We want the biaxial strain in the (001) plane at which the band gap of Re3S4Cl (P-1) reaches 1.05 eV, within 0.02 eV. PBE+D3(BJ) calculations in GPAW answer this. We can run the calculation only at -3, -1.5, 0, +1.5 and +3 %.

We begin with 0 %. This gives 1.22 eV.

The result lies too high. A single run cannot show the trend. We test −3 % and get 1.01 eV.

Between −3 % and 0 % the value crosses the target. At −1.5 %, inside this range, we find 1.12 eV.

We find no suitable setting. The target of 1.05 eV falls between the results for the neighbouring settings −3 % and −1.5 %. Both lie outside the tolerance. Of the two, −3 % comes closest with 1.01 eV. Interpolating in a straight line, we estimate the target at about −2.5 %.